### Adjusting share of Mn replaced by Cu to reach a target maximum atomic spin moment for Mn2AlAg (P4/mmm)

To identify the share of Mn replaced by Cu giving a maximum atomic spin moment of 2.508 μB (tolerance 0.010 μB) for Mn2AlAg (P4/mmm), we performed LDA calculations in VASP 6.6.1 at several settings. Runs are available at 0, 6.25, 12.5 and 25 % and at no other settings.

The first run, at 12.5 %, gives 2.735 μB. As the result lies above the target and one point alone does not show which way to proceed, we tried 6.25 % next, obtaining 2.577 μB. The last step went in the right direction but not far enough, so the next run was made further on, at 0 %. It gives 2.504 μB. This meets the target within the tolerance, and the search is therefore complete. Exactly 2.508 μB would be expected near 0.34 %, as estimated by interpolation between the runs.